## Screening crystals that contain silver by maximum zone-centre phonon frequency without LO shift

A maximum zone-centre phonon frequency without LO shift of 103 cm⁻¹ is wanted, within 3 cm⁻¹. The candidates are 9 crystals that contain silver. Each is calculated in turn, with PBE+D3(BJ) in CP2K.

Earlier work provides mean nearest-neighbour distance for each candidate, as listed in the following table.

```
candidate           mean nearest-neighbour distance (Å)
Ag2BrCl (P4/mmm)                                 2.8084
RbAgI2 (P-3m1)                                   3.2259
Cs2InAgBr6 (Fm-3m)                               2.9685
Cs2InAgI6 (Fm-3m)                                3.2101
Ba2AgSb (Heusler)                                3.5669
RbAgBr2 (P-3m1)                                  3.0508
AgTe (zinc blende)                               2.7170
AgAu (P4/mmm)                                    2.8525
RbAgCl2 (P-3m1)                                  2.9265
```

For crystals that contain silver, earlier results indicate that a larger mean nearest-neighbour distance mostly goes with a lower maximum zone-centre phonon frequency without LO shift. The candidates are chosen with this in mind. First, Ag2BrCl is calculated. The result is 161 cm⁻¹. The value is too high. The next candidate, RbAgI2, has a larger mean nearest-neighbour distance (3.2259 Å). For it, 102 cm⁻¹ is obtained. The target of 103 cm⁻¹ is met by this crystal. The search stops here.